Which of the crystals of space group C2 that contain sulfur has the wanted band gap

Task: among 12 crystals of space group C2 that contain sulfur, find one with a band gap of 2.494 eV, within 0.070 eV. Each candidate is calculated in turn with HSE06 in the unnamed code.

Earlier calculations provide the volume per atom. The table shows it for each candidate.

```
candidate,volume per atom (Å³)
Ga2Cu2SeS3,19.7
Al2Au2SeS3,21.7
Ga2Cu2TeS3,20.9
Al2Ag2Se3S,23.9
Ga4Cu2P2Se3S,21.0
ZnCu2SiSe2S2,19.8
Li2Al2SeS3,20.6
ZnAu2SiSe2S2,22.6
Al2Cu2SeS3,19.4
Li2In4Bi2Se3S,29.3
ZnAg2SiSe2S2,22.6
In2Cu2SeS3,22.3
```

Earlier results for crystals of space group C2 that contain sulfur show that a larger volume per atom mostly goes with a smaller band gap. We use this to choose.

The first candidate is Al2Cu2SeS3. Its band gap comes out as 2.859 eV.

Above the target. The next candidate, Li2Al2SeS3, has a larger volume per atom of 20.6 Å³. It gives 4.358 eV.

The rule of thumb did not hold for Li2Al2SeS3. Its result moved away from the target. The volume per atom is not all that counts. The search goes on. Since the result is too high, we pick a crystal with a larger volume per atom, namely Al2Ag2Se3S (23.9 Å³), and get 2.485 eV.

The result meets 2.494 eV. This is the crystal we sought, found after three runs.